This problem asks for the thickness of a film with (11-20) faces that brings the surface energy of BN (wurtzite) to 2.544 J/m², within 0.003 J/m². Each run is a PBEsol calculation in Quantum ESPRESSO 7.5. The settings for which runs can be made are limited to 5.1, 7.6, 10.2 and 12.7 Å. Values between or beyond these cannot be calculated.

A first run is made at 12.7 Å. It gives 2.551 J/m².

The first run, at the extreme setting, gave a value that was too high, which leaves only one direction open. The run at 10.2 Å comes next and yields 2.550 J/m².

The result moved toward the target without reaching it, so 7.6 Å, further on, is tried next. The result is 2.543 J/m².

The result agrees with the target of 2.544 J/m² within the tolerance, so the search is complete after three runs.